The aim of this part was to find the share of Ag replaced by In at which the density of states near the Fermi level of TiAg (P4/nmm) reached 0.473 states/eV per atom, within 0.002 states/eV per atom. To answer this, calculations were run with LAK in VASP. All crystals had first been relaxed with r2SCAN, and these structures were then used for the calculations. Because runs were possible at 0, 6.25, 12.5 and 25 % only, the search was restricted to this set of settings.

At 0 %, the first calculation gave 0.467 states/eV per atom.

With the first result too low at the outermost setting, only one direction was left to search. I then ran 6.25 %, and it gave 0.473 states/eV per atom.

This was within the tolerance of the target, so the search ended.